The task is to find the biaxial strain in the (110) plane at which the volume per atom of Cu2ZnSnS4 (I-42m) reaches 20.904 Å³, within 0.030 Å³. We answer this with PET-OMat-S calculations in UPET 0.3.1. The workflow can run calculations only at 0, +0.75, +1.5 and +2.25 %.

The search begins with a run at 0 %, which gives 20.325 Å³. The current value is too low. Since stretching a crystal usually gives it more volume, the next setting has to lie on the side that corrects this, which is +0.75 %. It gives 20.519 Å³.

The linear estimate from the last two runs is about +2.24 %, so the next run is at +2.25 %, the nearest available setting. It gives 20.916 Å³. Since this is close enough to 20.904 Å³, within the tolerance, no further runs are needed. The search took three runs in total.